The Fermi velocity across crystals that contain arsenic and the search for a target value

Using LDA in Elk, we calculate the Fermi velocity of 12 crystals that contain arsenic one by one until a value of 9.17 ×10⁵ m/s, within 0.20 ×10⁵ m/s, is found. The crystal structures had been relaxed with PBEsol before these calculations.

For all candidates, the mean atomic mass is known in advance, as given in the following table.

```
candidate   structure  mean atomic mass (u)
Al2AsP           R-3m                    40
GaInAsN          Pmm2                    68
NiAs        NiAs type                    67
AlBBiAs          P3m1                    80
AlBSbAs          P3m1                    59
Cu3As      Cu3Au type                    66
VAs         NiAs type                    63
TaAs2          I4/mmm                   110
InAs        rock salt                    95
Ag3As      Cu3Au type                   100
NbAs        rock salt                    84
Li3As      Cu3Au type                    24
```

Among crystals that contain arsenic, a higher mean atomic mass has mostly gone together with a higher Fermi velocity in earlier results, and the choice of candidates is guided by this.

Starting with GaInAsN, we obtain a Fermi velocity of 5.20 ×10⁵ m/s. The value falls short of the target, so we turn to a higher mean atomic mass and calculate TaAs2 (110 u), which yields 9.04 ×10⁵ m/s. This crystal is therefore the one that was sought, and the search ends after two runs.